For ScNbSe4 (P-6m2), the task is to tune the biaxial strain in the (0001) plane until the in-plane stress is 1.980 GPa to within 0.300 GPa. The calculations were done with PBE+D3(BJ) in VASP 6.6.1. Only -2.4, -1.2, +1.2 and +2.4 % are available as settings for the runs, so intermediate values can't be checked directly.

The first run, at +1.2 %, gives 1.462 GPa. As the value is too low and more stretching needs more tensile stress, the search shifts to +2.4 %. That run gave 2.167 GPa. Good enough, as it's inside the tolerance, and the search ends there.